**Finding the right pressure for the c-axis thermal expansion coefficient at 300 K of TiB2 (P6/mmm)**

Our aim was to tune the pressure until the c-axis thermal expansion coefficient at 300 K of TiB2 (P6/mmm) came within 0.1 ×10⁻⁶/K of 6.1 ×10⁻⁶/K. All runs were done in VASP 6.6.1 with PBEsol. Only the settings 0, 2.5, 5 and 7.5 GPa were possible for the runs.

At 0 GPa, the result is 7.0 ×10⁻⁶/K. The value from the first run, at the extreme setting, was too high. With only one direction left to go, we moved on to 2.5 GPa. This run gave 6.7 ×10⁻⁶/K. The linear estimate from the last two runs is about 7.5 GPa. We used 7.5 GPa, the nearest available setting, which gives 6.1 ×10⁻⁶/K. We stopped here, since this result is within the tolerance. In total the search took three runs.